**Selection by density among crystals that contain gold**

Of 13 crystals that contain gold, the one whose density equals 4.767 g/cm³ to within 0.400 g/cm³ is to be identified. Calculations are done singly, with r2SCAN+rVV10 using VASP.

For all candidates, the mean atomic mass is available in advance. The values are as follows.

| candidate | structure | mean atomic mass (u) |
|---|---|---|
| InAu | rock salt | 156 |
| InAu2Pd | P4/mmm | 154 |
| AuBr | P4_2/ncm | 138 |
| AuI | P4_2/ncm | 162 |
| ZnAu3 | Cu3Au type | 164 |
| InAuPdSn | F-43m | 134 |
| Au3Pd | Cu3Au type | 174 |
| CuAu2Sn | Heusler | 144 |
| Nb6AuPt | Pm-3 | 119 |
| Au3Pd | P-6m2 | 174 |
| Cd2AgAu | Heusler | 132 |
| NbAu2 | I4/mmm | 162 |
| Rb3AuO | Pm-3m | 94 |

The choice is guided by a trend seen in earlier results for crystals that contain gold: where the mean atomic mass is higher, the density is mostly higher as well.

First, Au3Pd (P-6m2) was calculated, giving 17.283 g/cm³. Too high. Following the rule of thumb, Rb3AuO was chosen next for its lower mean atomic mass of 94 u, and it gave 4.778 g/cm³. Rb3AuO meets the target of 4.767 g/cm³, with 4.778 g/cm³. The search took two runs.